This search varies the pressure for MgZnO2 (P3m1). The target minimum direct gap is 3.66 eV, within 0.02 eV. Each run is a calculation with HSE06+D3(BJ)-ATM in the unnamed code. The structures used here come from a relaxation with PBE. That step came first. Only the settings 0, 5, 10 and 15 GPa can be computed.

The search starts at 15 GPa. The result is 3.76 eV.
Run 1 was at an end of the available range. The value was too high. The search continues on the one remaining side. Setting 5 GPa gives 3.54 eV.
A straight line through the last two runs reaches the target at about 10.5 GPa. The nearest available setting is 10 GPa. It gives 3.65 eV.
This lies within the tolerance. The search is complete after three runs.